### Finding the biaxial strain in the (001) plane that gives ScAl (CsCl type) a chosen volume per atom

We look for the biaxial strain in the (001) plane at which the volume per atom of ScAl (CsCl type) reaches 18.58 Å³ within 0.01 Å³, and answer this with PBEsol calculations in the unnamed code. Calculations are possible at -1.5, -1, -0.5 and 0 % and at no intermediate or further settings.

Our first run uses 0 % and returns 18.70 Å³.

So far the result is too high, and stretching a crystal usually gives it more volume. The search therefore continues with -1 % and obtains 18.62 Å³.

A straight line through the last two runs reaches the target at about -1.50 %. The nearest available setting is -1.5 %, and it gives 18.58 Å³.

This is close enough to the target of 18.58 Å³, which ends the search after three runs.

All runs discussed above appear below, listed in the order in which they ran.

```
strain (%)  volume per atom (Å³)
0                          18.70
-1                         18.62
-1.5                       18.58
```